The aim is a density of 5.8 g/cm³ for Tl3SbS4 (I-43m), with a tolerance of 0.1 g/cm³. The required share of Tl replaced by In is located by a series of PBE calculations in ABINIT 10.8.3. The settings considered here are restricted to 0, 33.3, 66.7 and 100 %.

An initial run is made at 100 % and results in 4.2 g/cm³.

The first calculation used the setting at one end of the range and gave a value below the target. The search was accordingly restricted to the remaining side, where 66.7 % yielded 4.8 g/cm³.

A straight line through the last two runs reaches the target at about 11 %. The nearest available setting, 0 %, gives 5.8 g/cm³.

The target is thus reached within the tolerance, and the search was completed after three runs.

In the table below, the runs are reproduced in the order in which they were made.

```
share replaced (%)  density (g/cm³)
100                             4.2
66.7                            4.8
0                               5.8
```